This entry searches 12 films that contain silver for a surface energy of 0.373 J/m², allowing a deviation of 0.030 J/m². Each candidate is calculated separately with MACE-MPA-0+D3(BJ) in MACE. Earlier calculations provide the mean nearest-neighbour distance for every candidate. These values are given in the following table.

| candidate | crystal structure | film | mean nearest-neighbour distance (Å) |
|---|---|---|---|
| NaSc2AgO4(010) | C2/m | 4.8 Å | 2.089 |
| NaAgO(110) | I4/mmm | 6.6 Å | 2.161 |
| Ag2O3(010) | Fdd2 | 9.6 Å | 2.017 |
| AgBiS2(11-20) | R-3m | 4.0 Å | 2.541 |
| Ag2O(111) | Pn-3m | 5.4 Å | 2.088 |
| RhAgO2(10-10) | P6_3/mmc | 5.3 Å | 2.023 |
| AgCl(001) | rock salt | 13.6 Å | 2.749 |
| CdAg2SiTe4(100) | I-42m | 12.5 Å | 2.619 |
| LaAgO2(11-20) | P6_3/mmc | 5.8 Å | 2.121 |
| InCdAgSe3(010) | Cm | 4.3 Å | 2.570 |
| AgP2(001) | P2_1/c | 7.1 Å | 2.254 |
| In2Ag3BiO6(010) | C2/m | 15.3 Å | 2.124 |

For films that contain silver, previous results indicate that the surface energy is mostly lower where the mean nearest-neighbour distance is larger. The choice of the next candidate is based on this trend. The search begins with LaAgO2(11-20). Its surface energy is calculated to be 0.992 J/m². As the result exceeds the target, the next candidate should have a larger mean nearest-neighbour distance. AgBiS2(11-20), with 2.541 Å, gives 0.521 J/m². A straight line through the last two results places the target at a mean nearest-neighbour distance of about 2.673 Å. Of the remaining candidates, CdAg2SiTe4(100) comes nearest (2.619 Å), and it gives 0.609 J/m². The result for CdAg2SiTe4(100) moved away from the target, contrary to the rule of thumb. The mean nearest-neighbour distance is therefore not the only factor, and the search continues. Since the value is too high, AgCl(001) is calculated next, its mean nearest-neighbour distance (2.749 Å) being larger. The result is 0.368 J/m². Its value lies within the tolerance, and this crystal is accordingly the one that was sought. The search required four runs.